**Strain along [0001] under uniaxial stress required for a target minimum direct gap in AlGa2InO6 (R3)**

We want to find the strain along [0001] under uniaxial stress that brings the minimum direct gap of AlGa2InO6 (R3) to 2.37 eV, within 0.01 eV. The minimum direct gap is calculated with PBE, using SIESTA 5.4.2. Only the settings -2, -1, 0, +1 and +2 % can be used for the calculations.

A first run at -1 % gives 2.33 eV. The value is below the target. With only one run it is not yet clear which direction raises it, so the next run is at -2 %, which gives 2.37 eV. That result is close enough to 2.37 eV, and the search stops.